The task is to find, among 12 crystals that contain bromine, a crystal with a transverse speed of sound of 1.967 km/s, within 0.060 km/s. The transverse speed of sound is computed for one candidate after another, using MACE-MPA-0 in MACE. For all candidates, the mean atomic mass is known in advance. The values are as follows.

<table>
<tr><th>candidate</th><th>mean atomic mass (u)</th></tr>
<tr><td>Cs2Sr2Br3Cl3 (P-4m2)</td><td>78.7</td></tr>
<tr><td>CsCdBr3 (cubic perovskite)</td><td>97.0</td></tr>
<tr><td>Ag3I2Br (P-3m1)</td><td>109.6</td></tr>
<tr><td>Rb2SeBr6 (Fm-3m)</td><td>81.0</td></tr>
<tr><td>Li4IBr3 (Pm-3m)</td><td>49.3</td></tr>
<tr><td>KMgHBr2 (Pmmm)</td><td>44.8</td></tr>
<tr><td>Na3BrCl2 (P-6m2)</td><td>36.6</td></tr>
<tr><td>KScPBr (R3m)</td><td>48.7</td></tr>
<tr><td>Li6BrClO2 (P4/mmm)</td><td>18.9</td></tr>
<tr><td>YCdBrO2 (P2_1/m)</td><td>62.6</td></tr>
<tr><td>Cs4CaPb3Br12 (Im-3m)</td><td>107.6</td></tr>
<tr><td>Ba2NaBrO6 (Fm-3m)</td><td>47.4</td></tr>
</table>

We can use a trend found in earlier results for crystals that contain bromine. In these crystals, the transverse speed of sound is mostly lower where the mean atomic mass is higher. That guides our choice.

1. We start with Cs2Sr2Br3Cl3. The calculation gives 1.674 km/s.
2. That value is too low. A lower mean atomic mass should help, so we try YCdBrO2 (62.6 u). The result is 1.840 km/s.
3. A linear estimate from the last two results suggests a mean atomic mass of about 50.3 u. Among those left, Li4IBr3 is nearest, at 49.3 u. Its result is 1.956 km/s.

This is within the tolerance. So this crystal is the one we were looking for.